## Setting the band gap of CdPbO2 (single layer) by adjusting the biaxial strain in its plane

This page records a search for the biaxial strain in its plane at which the band gap of CdPbO2 (single layer) comes to 1.40 eV, with a tolerance of 0.01 eV. All runs use PBEsol in GPAW 26.7.0. Any answer must be taken from the settings that can actually be run, which are -2, -1, 0, +1 and +2 %.

The first run, at 0 %, gives 1.48 eV. Too high, then, and with one run there is no telling which direction helps. A run at +1 % follows and yields 1.51 eV. A linear estimate from the last two runs gives about -2.7 %. The nearest setting we can use is -2 %, and it yields 1.41 eV. This meets the target of 1.40 eV within the tolerance, so no further runs are needed.